The candidates are 12 crystals of space group P3m1 that contain molybdenum, and the target is an elastic constant C13 of 132.2 GPa, within 6.0 GPa. Calculations with PET-OMat-S in UPET 0.3.1 treat them one at a time. The following table collects the formation energy of each candidate from earlier calculations.

| candidate | formation energy (eV/atom) |
|---|---|
| Co8NiMo | 0.084 |
| HfMoN2 | -0.894 |
| ZrTiMoN3 | -1.232 |
| HfMoC | -0.461 |
| Al4Ir2Ru2Mo | -0.172 |
| Ta3MoN2 | -0.668 |
| MoSnPbC | 0.884 |
| WMoSi | 0.177 |
| FeNiMo | 0.206 |
| HfMoCN | -0.691 |
| Ta3Ga2Mo3C4 | -0.393 |
| Ta2Nb3MoC6 | -0.456 |

For crystals of space group P3m1 that contain molybdenum, earlier results link a higher formation energy with a lower elastic constant C13 in most cases, which indicates where to look next.

For Ta3MoN2, the first candidate, the result is 205.1 GPa.

Since the result exceeds the target, the next choice is Al4Ir2Ru2Mo, whose formation energy of -0.172 eV/atom is higher. It yields 131.3 GPa.

With this result the crystal sought is found, and no further candidates are examined.